Out of 11 single layers, the goal is one with an electron affinity of 2.4 eV, within 0.1 eV. Candidates are calculated one after another with PBE+SOC in GPAW. Before these calculations, the structures had been relaxed with a different method, PBEsol.

From earlier calculations we already know the band gap of each candidate:

```
candidate  band gap (eV)
MoSe2              1.450
MgO                2.980
HfSeS              0.449
SnO                3.052
ZrSe2              0.217
MoTe2              1.044
CaHCl              3.896
Zr2HfSe6           0.226
HfSn2Se6           0.158
CaHI               3.624
Hf2TeSe3           0.000
```

Among single layers, a larger band gap has mostly gone together with a smaller electron affinity in earlier results, and we can use that to pick candidates.

1. First up is CaHI, with an electron affinity of 2.6 eV.
2. Too high. A larger band gap should help, so CaHCl is next, with a band gap of 3.896 eV, and it gives 2.5 eV.

So this crystal is the one, found after two runs.